**Crystals that contain gallium: selection by minimum direct gap**

For 11 crystals that contain gallium, the question is which one reaches a minimum direct gap of 1.25 eV within 0.04 eV. One candidate after another is calculated with r2SCAN+D3(BJ), using the unnamed code. The mean atomic mass is already known for every candidate and is listed below.

| candidate | mean atomic mass (u) |
|---|---|
| GaInN2 (R-3m) | 53 |
| AlGa2BAs4 (Pmm2) | 60 |
| GaInTeSe (P-6m2) | 98 |
| GaIn5Se6 (Cm) | 93 |
| MgGa2Se4 (R-3m) | 69 |
| Ga2InSb3 (I-4m2) | 103 |
| YSc2Ga2N5 (Imm2) | 39 |
| GaAuF4 (Cmmm) | 57 |
| Ga4AsP3 (Cm) | 56 |
| Zn3GaInO6 (R3m) | 43 |
| GaInS3 (Cmc2_1) | 56 |

Previous results show a trend within crystals that contain gallium: a higher mean atomic mass mostly goes with a smaller minimum direct gap. The search uses this to choose.

First in line is GaInTeSe. Its calculated minimum direct gap is 0.73 eV. A lower mean atomic mass is needed after this low result, and MgGa2Se4, at 69 u, is calculated next, giving 0.83 eV. Since the result falls short of the target, the next candidate is GaInN2, with a lower mean atomic mass of 53 u. Its result is 1.26 eV. The result matches the target of 1.25 eV within the tolerance, so this is the crystal that was looked for.